Among 15 crystals that contain silicon, we want one whose minimum direct gap comes to 5.11 eV, within 0.20 eV. Calculations run one candidate at a time with SCAN in VASP. All calculations start from structures relaxed with r2SCAN.

The mean atomic mass of each candidate is known beforehand and is shown below.

```
candidate    structure  mean atomic mass (u)
Si3Sn             Fmm2                 50.74
SiGeO4            Pmma                 27.45
Al2SiO5            P-1                 20.26
HfSi3PbO9        P-6c2                 43.85
ZrHfSi2O8         Amm2                 37.82
Si2GeSnO8         Pmmm                 31.29
Si7Sn               Cm                 39.41
Si3Ge12Sn           Pm                 67.16
Sc2Si2O7         Fd-3m                 23.46
SiO2            C222_1                 20.03
HfTi2SiO8         C2/m                 35.86
HgSiH2O4        Pmc2_1                 36.84
SiC        zinc blende                 20.05
Si3Ge2            Imm2                 45.90
HfSiO4              P2                 45.10
```

Earlier results for crystals that contain silicon show that those with a higher mean atomic mass mostly have a smaller minimum direct gap, which helps choose where to look next.

The first candidate is Si3Sn, and its minimum direct gap comes out as 0.54 eV.

Below the target. Sc2Si2O7 has a lower mean atomic mass, 23.46 u, and gives 4.39 eV.

Too low a value calls for a lower mean atomic mass. The candidate SiC, with 20.05 u, is calculated next and gives 5.06 eV.

With that, the crystal we were after is found, after three runs.